Strain along [100] under uniaxial stress as a control on the volume per atom of TaNbB2 (Amm2)

The aim here is to find the strain along [100] under uniaxial stress at which TaNbB2 (Amm2) attains a volume per atom of 11.495 Å³, to within 0.010 Å³. The volume per atom is computed with PET-MAD-S 1.6 in UPET 0.3.1. It should be kept in mind that the calculations were restricted to 0, +1, +2 and +3 %.

The first run, at 0 %, gives 11.347 Å³.

The current value is too low, and the physics offers a clear guide here: stretching a crystal usually gives it more volume. Following this, the search turns to +1 %, where the value is 11.418 Å³.

From a linear estimate based on the last two runs, the target should lie near +2.1 %. A run at the nearest available setting, +2 %, gives 11.490 Å³.

The value falls within the tolerance, and the search stops here, having used three runs.

The following table summarizes each of the runs described above, in order of execution.

| strain (%) | volume per atom (Å³) |
|---|---|
| 0 | 11.347 |
| 1 | 11.418 |
| 2 | 11.490 |